Screening films that contain iron for a target net spin moment per atom

Target: a net spin moment per atom of 1.55 μB, within 0.07 μB, among 14 films that contain iron. Each candidate is calculated with revPBE in SIESTA 5.4.2, one after the other. The crystal structures were relaxed beforehand with a different method, PBE.

Values of the density of states near the Fermi level, known from earlier calculations, are available for every candidate:

```
candidate,crystal structure,film,DOS within 0.2 eV of the Fermi level (states/eV per atom)
CrFeCoSi(110),F-43m,4.0 Å,1.0
Fe5Ni9Pt6(111),–,"10 Å, Pt at the surface",0.7
Fe5Co6Ni9(111),–,"10 Å, Co at the surface",0.9
FeNi3(111),–,"10 Å, Ni at the surface",0.8
Fe4Ni(001),I4/mmm,7.1 Å,1.3
Fe3Sb4As2(010),–,"10 Å, As at the surface",0.7
Fe3Sb4P2(010),–,"10 Å, P at the surface",0.6
Mn3FeB4(001),–,"8 Å, Fe at the surface",0.6
Fe3Sn2Sb4(010),–,"10 Å, Sn at the surface",0.9
Fe7Co2C3(100),–,"8 Å, Co at the surface",0.9
Fe7Os2C3(100),–,"8 Å, Os at the surface",0.9
FeCo(010),Cmme,6.0 Å,1.0
Fe7Ru2C3(100),–,"8 Å, Ru at the surface",0.9
Fe2CoNi(110),P4/mmm,6.2 Å,0.8
```

Among films that contain iron, a higher density of states near the Fermi level mostly goes with a larger net spin moment per atom, according to earlier results. This guides the choice of candidates.

Calculation of Fe3Sb4P2(010) comes first and gives 0.16 μB.

With the value too low, CrFeCoSi(110) follows, with a higher density of states near the Fermi level of 1.0 states/eV per atom. It yields 1.63 μB.

The result is too high, so the next candidate has a lower density of states near the Fermi level: Fe5Co6Ni9(111), with 0.9 states/eV per atom. It gives 1.54 μB.

That is within the tolerance, which ends the search with this crystal.